## Reaching a target density for ZnSnP2 (I-42d) by varying the biaxial strain in the (001) plane

To find the biaxial strain in the (001) plane for which the density of ZnSnP2 (I-42d) equals 4.53 g/cm³ within 0.01 g/cm³, we run a series of PBEsol calculations in VASP. The calculations are limited to a fixed set of settings, namely -2, -1, 0, +1 and +2 %.

We start at -2 %, which gives 4.68 g/cm³. So far the value is too high. Since stretching a crystal usually lowers its density, the next run moves to the side that this points to, with 0 %, and gives 4.58 g/cm³. From a linear estimate based on the last two runs, the target lies at about +1.0 %. Running at +1 %, the nearest available setting, yields 4.54 g/cm³. At +1 % the result of 4.54 g/cm³ is close enough to 4.53 g/cm³, so we stop here after three runs.